This part searches for a value of the biaxial strain in the (0001) plane that brings the mean nearest-neighbour distance of NaInSe2 (R-3m) to 2.835 Å. Results within 0.002 Å count as a match. The method is PBEsol, and the program is Quantum ESPRESSO. The calculations can only be done at 0, +1.2, +2.4 and +3.6 %.

The first calculation is at 0 %. The result is 2.821 Å.
So far the result is too low. Since stretching a crystal usually moves its atoms apart, the next setting should be +1.2 %. The run with +1.2 % gives 2.834 Å.
The target of 2.835 Å is met within the tolerance. The search took two runs.